Which of 10 films that contain selenium has an ionisation energy of 4.38 eV, within 0.07 eV? We calculate the ionisation energy with revPBE in Quantum ESPRESSO, one candidate at a time. A relaxation with PBEsol precedes these calculations and fixes the crystal structures. The following table gives, for every candidate, the band gap known from earlier calculations.

| candidate | crystal structure | film | band gap (eV) |
|---|---|---|---|
| Bi2SeO2(101) | I4/mmm | 11.1 Å | 1.4 |
| Sr2PbSe3(001) | – | 9 Å, Sr at the surface | 1.3 |
| ZnCdTeSe(110) | – | 9 Å, Se at the surface | 1.4 |
| Mg2Zn2SeS3(11-20) | P3m1 | 9.8 Å | 2.7 |
| Ba2PbSe3(001) | – | 9 Å, Ba at the surface | 1.4 |
| MgCdSeS(11-20) | P3m1 | 8.3 Å | 2.5 |
| BiSb3Te4Se2(010) | Cm | 8.4 Å | 0.8 |
| PbSe(001) | – | 9 Å, Pb at the surface | 0.9 |
| CdHgSeS(11-20) | – | 8 Å, Se at the surface | 1.4 |
| Mg2PbSe3(001) | – | 9 Å, Mg at the surface | 0.4 |

Within films that contain selenium, a crystal with a larger band gap mostly also has a higher ionisation energy, according to earlier results. The choice of the next candidate rests on this.

The first candidate is MgCdSeS(11-20), and its ionisation energy comes out as 6.16 eV.

We are above the target and move to PbSe(001), whose band gap of 0.9 eV is smaller. This gives 4.39 eV.

With this crystal the search reaches its goal. It takes two runs in all.